Finding a crystal with a set density among crystals of space group P4mm that contain oxygen

Our task is to find, among 11 crystals of space group P4mm that contain oxygen, a crystal whose density is 6.178 g/cm³, within 0.100 g/cm³. Each candidate is calculated in turn with PET-OMAD-S, using UPET.

Before any calculation, we already know the mean atomic mass of each candidate, as listed below.

\begin{tabular}{lr}
\hline
candidate & mean atomic mass (u) \\
\hline
TiGeO3 & 33.70 \\
Ba2ZrTiO6 & 50.97 \\
SrTiO3 & 36.70 \\
TaInAg2O5 & 65.72 \\
TiSnPb2O6 & 67.70 \\
InAg2SbO5 & 59.15 \\
K3Nb2BiO9 & 43.74 \\
CrWO6 & 41.48 \\
ZrSnPb2O6 & 72.03 \\
Ti2SnPb3O9 & 65.34 \\
ReMoO6 & 47.27 \\
\hline
\end{tabular}

Earlier results for crystals of space group P4mm that contain oxygen show that those with a higher mean atomic mass mostly have a higher density. We use this to guide the choice.

1. Starting with TiGeO3, we obtain 4.473 g/cm³.
2. The value lies below the target. Moving to a higher mean atomic mass, we calculate ReMoO6, whose mean atomic mass is 47.27 u, and get 5.861 g/cm³.
3. Joining the last two results by a straight line, we expect the target at a mean atomic mass near 50.37 u. The closest remaining candidate is Ba2ZrTiO6 (50.97 u), which gives 6.167 g/cm³.

This crystal meets the requirement, which completes the search.